I sought the biaxial strain in the (0001) plane at which the volume per atom of ScInN2 (R-3m) comes to 12.230 Å³ with a tolerance of 0.030 Å³, running PW91 calculations in SIESTA at several settings. Calculations are available only at the following settings: -1.6, -0.8, 0, +0.8 and +1.6 %.

At 0 %, the starting point, the result is 12.376 Å³. It is known that stretching a crystal usually gives it more volume. With the current value too high, this points me towards -1.6 %, where the result is 12.084 Å³. The straight line through the previous two results meets the target near -0.80 %. I chose -0.8 % as the closest setting and obtained 12.230 Å³. The result falls within the tolerance, and three runs were enough to reach it.

The table below lists all the runs described above, in the order in which I made them.

| strain (%) | volume per atom (Å³) |
|---|---|
| 0 | 12.376 |
| -1.6 | 12.084 |
| -0.8 | 12.230 |